Among 13 crystals of space group P-31m, we look for one with a formation energy of −2.05 eV/atom, to within 0.05 eV/atom. Candidates are calculated one after another with r2SCAN+D3(BJ) in VASP.

Earlier calculations give the volume per atom for each candidate, as listed below.

\begin{tabular}{lr}
\hline
candidate & volume per atom (Å³) \\
\hline
Ti2SnS6 & 20.5 \\
Hf2NbTe6 & 29.1 \\
CaAs2O6 & 11.4 \\
GeBiTe3 & 34.1 \\
SrBi2S6 & 27.6 \\
ZrPt2S6 & 20.9 \\
HfNb2Te6 & 27.7 \\
AlSnTe3 & 32.2 \\
AlPbTe3 & 31.5 \\
Zr2PtS6 & 21.8 \\
InGeTe3 & 31.9 \\
AlGeTe3 & 29.7 \\
ScSiTe3 & 30.5 \\
\hline
\end{tabular}

For crystals of space group P-31m, earlier results indicate that the formation energy is mostly higher where the volume per atom is larger. The choice of candidates follows this trend.

We start with AlPbTe3. The result is −0.19 eV/atom.

The value is above the target. The next candidate, CaAs2O6, has a smaller volume per atom of 11.4 Å³ and yields −2.02 eV/atom.

This crystal meets the target −2.05 eV/atom within the tolerance, so it is the one sought. The search ends after two runs.